For Al2SbP (P-4m2), the strain along [100] under uniaxial stress is varied until the density reaches 3.426 g/cm³, within 0.004 g/cm³. Each value comes from PBE in VASP 6.6.1. Settings available for runs: -2.4, -1.2, 0, +1.2 and +2.4 %. Intermediate values are not covered.

At 0 %, the calculation gives 3.407 g/cm³.
Stretching a crystal usually lowers its density. With the value so far too low, the search continues at −2.4 %, which yields 3.450 g/cm³.
A linear estimate from the last two points puts the target near −1.1 %. We run at −1.2 %, the closest setting, and get 3.428 g/cm³.
That is close enough to the target of 3.426 g/cm³, and no further runs are needed.